### The share of As replaced by P at which VCrAs2 (Pmc2_1) attains a prescribed lattice parameter c

The question is at which share of As replaced by P the lattice parameter c of VCrAs2 (Pmc2_1) reaches 5.710 Å, within 0.004 Å. It is answered by calculations with r2SCAN in the unnamed plane-wave code. At settings other than 0, 6.25, 12.5 and 25 %, no runs could be done.

The search begins at 6.25 %, where the result is 5.690 Å.

The result falls short of the target, and one run alone does not show which way the setting should change. A second run at 25 % gives 5.630 Å.

Drawing a straight line through the two most recent results gives an estimate of about 0.0 %. At the nearest available setting, 0 %, the value is 5.712 Å.

The deviation from the target is now within the tolerance, and the search is concluded.